Calculations with PBEsol in Quantum ESPRESSO 7.5 are used to find the biaxial strain in the (001) plane for which Zn2SeS (P-4m2) attains a phonon-limited electron mobility at 300 K of 575.70 cm²/(V s), to within 1.00 cm²/(V s). The mobility also draws on other calculations: HSE06 bands from VASP, and GGA electron–phonon couplings from Quantum ESPRESSO. The settings considered here are restricted to -3, -2, -1 and 0 %.

A first calculation at 0 % gives 550.34 cm²/(V s).

The first calculation used the setting at one end of the range and gave a value below the target. The search was accordingly restricted to the remaining side, where -1 % yielded 560.82 cm²/(V s).

From a straight line through the two most recent results, the target is expected at about -2.4 %. The run is made at -2 %, the nearest available setting, and gives 564.32 cm²/(V s).

Although the value moved toward the target, it did not reach it, and the search is continued at -3 %, which gives 576.27 cm²/(V s).

The result is therefore sufficiently close to the target of 575.70 cm²/(V s), and no further runs were needed.